How I found the biaxial strain in the (001) plane for a chosen density in Ti2TaMo3 (Cmmm)

To find the biaxial strain in the (001) plane that brings the density of Ti2TaMo3 (Cmmm) to 9.936 g/cm³ (within 0.010 g/cm³), I ran a series of PET-OMAD-S calculations in UPET 0.3.1. The only settings I can do runs at are -2, -1, 0, +1 and +2 %.

My first run was at -2 %, which gives 10.081 g/cm³. The current value is too high. I went to 0 % because stretching a crystal usually lowers its density, and that run returned 9.940 g/cm³. Since this is within the tolerance, I ended the search here.